## Target mean nearest-neighbour distance search across crystals of two elements

We search 13 crystals of two elements for one with a mean nearest-neighbour distance of 2.7610 Å, give or take 0.0200 Å, running r2SCAN in VASP 6.6.1 for one candidate at a time.

The table below gives the mean atomic mass, known in advance, for each candidate.

| candidate | mean atomic mass (u) |
|---|---|
| Si9Ge (I-4) | 33 |
| AlPt3 (I4/mcm) | 153 |
| PdSn (Pnma) | 113 |
| TiS (I4_1md) | 40 |
| Cu3Pb (R-3m) | 99 |
| PbO (CsCl type) | 112 |
| CoCu3 (P6_3/mmc) | 62 |
| Al3Ni2 (R-3m) | 40 |
| NiP2 (C2/c) | 40 |
| Si5C3 (Pm) | 22 |
| OsAs2 (Pnnm) | 113 |
| ZrS (NiAs type) | 62 |
| Ba2S3 (I4_1md) | 74 |

For crystals of two elements, earlier results link a higher mean atomic mass to a larger mean nearest-neighbour distance in most cases. That guides which candidate comes next.

First candidate: Si9Ge. Its mean nearest-neighbour distance comes out at 2.3588 Å.

The result lies below the target. Next is PbO, whose mean atomic mass is higher (112 u), and it yields 2.7554 Å.

We stop at PbO, whose value of 2.7554 Å meets the target. The search takes two runs.